Which biaxial strain in the (001) plane brings the in-plane stress of Ru5Mo3 (Pmm2) to −16.3 GPa, within 2.0 GPa? PBE calculations in VASP give the answer. Runs are possible only at -3, -1.5, +1.5 and +3 %.

Starting at −1.5 % gives −8.1 GPa.

The value so far is too high. Since more stretching needs more tensile stress, the next run uses −3 %, which gives −17.0 GPa.

This is within tolerance of the target, so the search ends.

By interpolation between runs, the value −16.3 GPa falls at about −2.88 %.